Using MEAM in LAMMPS, we vary the strain along [110] under uniaxial stress for TiN (rock salt) until its density comes to 5.38 g/cm³, within 0.01 g/cm³. Runs are possible only at the following settings: -3.6, -2.4, -1.2 and 0 %.

The first run, at -3.6 %, gives 5.48 g/cm³. Because stretching a crystal usually lowers its density, a value that is too high calls for -1.2 % next. This run gives 5.42 g/cm³. A straight line through the last two runs reaches the target at about +0.4 %. The nearest available setting is 0 %, which gives 5.38 g/cm³. This result is close enough to 5.38 g/cm³, so we stop here.